## Which thickness of a film with (100) faces gives V2O5 (Pmmn) the band gap we want?

Using HISS in the unnamed plane-wave code, I look for the thickness of a film with (100) faces at which the band gap of V2O5 (Pmmn) equals 4.16 eV, within 0.05 eV. All calculations start from structures relaxed with another method, r2SCAN. For this exercise, runs are possible at 3.5, 5.3, 7.1 and 8.8 Å only.

My first run, at 5.3 Å, gives 4.70 eV.
Since the result is too high and one run shows no direction, I add a run at 3.5 Å. It gives 4.80 eV.
The result moved the wrong way, so I turn around and run at 7.1 Å. I get 4.18 eV.
Close enough: the search finishes here, after three runs in total.